Minimum direct gap as a selection criterion for crystals of space group P4/nmm

Among 10 crystals of space group P4/nmm, which one has a minimum direct gap of 0.67 eV, to within 0.04 eV? Candidates are calculated one after the other with r2SCAN+rVV10 in the unnamed plane-wave code. For all candidates, the formation energy has already been calculated. The values are collected below.

| candidate | formation energy (eV/atom) |
|---|---|
| LaBiTe2O | −1.74 |
| Pb2SeS | −0.70 |
| LaBiS2O | −2.03 |
| NaCuSe | −0.71 |
| AgPbBrO | −0.86 |
| LaBiSe2O | −1.94 |
| SnPbF4 | −2.53 |
| ZnSnO2 | −1.34 |
| NaAgSe | −0.73 |
| Cd2SeS | −0.72 |

For crystals of space group P4/nmm, previous results indicate that the minimum direct gap is mostly smaller where the formation energy is higher. The next candidate is chosen on this basis.

ZnSnO2 is taken as the first candidate. The calculated minimum direct gap is 1.58 eV.

The target has been exceeded, which calls for a higher formation energy. The next candidate is Pb2SeS, with −0.70 eV/atom, and the result is 0.54 eV.

A straight line through the last two results places the target at a formation energy of about −0.78 eV/atom. Of the remaining candidates, NaAgSe comes closest, at −0.73 eV/atom, and gives 0.52 eV.

The outcome for NaAgSe runs against the rule of thumb, as it moves away from the target. The formation energy is therefore not a complete guide, and further candidates are considered. Since the result falls short of the target, the next candidate should have a lower formation energy. AgPbBrO, at −0.86 eV/atom, is selected and yields 0.68 eV.

This crystal meets the criterion, and no further candidates need to be examined.